**Selecting films with (100) faces by their ionisation energy**

Among 11 films with (100) faces, we searched for one with an ionisation energy of 3.70 eV to within 0.10 eV. Each candidate was calculated in turn with PBEsol as implemented in VASP 6.6.1. The following table reports, for each candidate, the band gap obtained in earlier calculations.

```
candidate,crystal structure,film,band gap (eV)
Si3GeSn2(100),Imm2,"6.2 Å, H-capped",0.984
CsNa3O2(100),C2/m,6.7 Å,1.026
Bi2SO2(100),I4/mmm,7.6 Å,1.634
AlInAsP(100),Pmn2_1,4.1 Å,1.790
LaCuSO(100),P4/nmm,3.9 Å,1.304
CsRbSe(100),P4/nmm,8.6 Å,1.489
ScGa2InO6(100),–,"13 Å, Sc at the surface",2.377
Ba2CaB2O6(100),C2/m,4.2 Å,2.265
Hf2N2O(100),C2/m,11.1 Å,1.765
BaSrTiSnO6(100),I-4,5.7 Å,2.942
ZnCd2SeS2(100),Imm2,8.1 Å,1.746
```

In earlier results for films with (100) faces, crystals whose band gap is larger mostly have a higher ionisation energy. We rely on this trend when selecting candidates.

1. BaSrTiSnO6(100) was calculated first and gave an ionisation energy of 5.10 eV.
2. Since the value was above the target, we chose a crystal with a smaller band gap. The choice was Ba2CaB2O6(100), at 2.265 eV, which gave 3.66 eV.

It is therefore the crystal that was looked for. The search required two runs.